The task is to find the share of I replaced by Cl that gives Cs2TeI6 (Fm-3m) a mean nearest-neighbour distance of 3.07 Å within 0.02 Å. Each run is a PET-MAD-S 1.6 calculation in UPET. Runs are restricted to the following settings: 0, 33.3, 50, 83.3 and 100 %.

Starting at 0 %, the result is 3.23 Å.
The first result, taken at the outermost setting, exceeded the target. The search can only move one way from there, so 33.3 % followed, giving 3.06 Å.
With this result inside the tolerance, the search is complete after two runs.